For 8 crystals of space group P-42_1m, PBEsol calculations in Quantum ESPRESSO 7.5 determine the minimum direct gap one crystal at a time until one matches 1.37 eV within 0.08 eV.

Earlier calculations supply these values of the volume per atom for the candidates:

| candidate | volume per atom (Å³) |
|---|---|
| HfSiO4 | 10.07 |
| YAgTe2 | 28.19 |
| MgTa2O6 | 11.54 |
| BaSe3 | 27.04 |
| BaS3 | 23.79 |
| HfTiO4 | 11.39 |
| HfGeO4 | 10.94 |
| HfSnO4 | 12.37 |

In earlier results, crystals of space group P-42_1m whose volume per atom is larger mostly show a minimum direct gap that is smaller. The choice of candidates relies on this.

We start with MgTa2O6, whose minimum direct gap comes out as 3.39 eV. The result exceeds the target. We pick YAgTe2, with a larger volume per atom of 28.19 Å³, and obtain 0.83 eV. A straight line through the last two results puts the target at a volume per atom of about 24.68 Å³. Among the remaining candidates, BaS3 comes nearest (23.79 Å³), and it gives 1.33 eV. With this result inside the tolerance, the search is complete.